Finding the strain along [001] under uniaxial stress that gives TiNiSi2 (P4/mmm) the wanted volume per atom

The question addressed here is at which strain along [001] under uniaxial stress the volume per atom of TiNiSi2 (P4/mmm) reaches 12.563 Å³, within 0.006 Å³, and calculations with GPAW 26.7.0 at the PBEsol level are used to answer it. Because runs can be performed only at 0, +0.8, +1.6 and +2.4 %, the discussion that follows is confined to these settings.

A calculation at 0 % provides the starting value of 12.482 Å³.

The result so far was too low, and since stretching a crystal usually gives it more volume, the next run used +1.6 %, which gave 12.562 Å³. This lies within the tolerance, and the search ended there.